The question is which of 9 crystals that contain gallium has a band gap of 0.227 eV, within 0.050 eV. I calculated the band gap for one candidate at a time, with LDA in SIESTA. For all candidates, the mean atomic mass is known beforehand:

```
candidate            mean atomic mass (u)
AlGa2In5Te3Se5 (Pm)                  94.9
Ga3As2N (I-4m2)                      62.2
GaInSbP (Pmc2_1)                     84.3
AlGaTl2Te2Se2 (R3m)                 114.8
Ga2In3Sb5 (R3m)                     109.3
GaIn3As4 (R3m)                       89.2
GaBN2 (P-6m2)                        27.1
MgGaInO4 (R3m)                       39.0
AlGa3As2P2 (Cm)                      56.0
```

Among crystals that contain gallium, a higher mean atomic mass mostly goes with a smaller band gap. That is what earlier results show. It guided my choice here.

The first candidate is AlGaTl2Te2Se2. Its band gap comes out as 0.000 eV. That is too low. So the next candidate has a lower mean atomic mass: AlGa2In5Te3Se5, at 94.9 u. It gives 0.196 eV. That settles it, after two runs in total.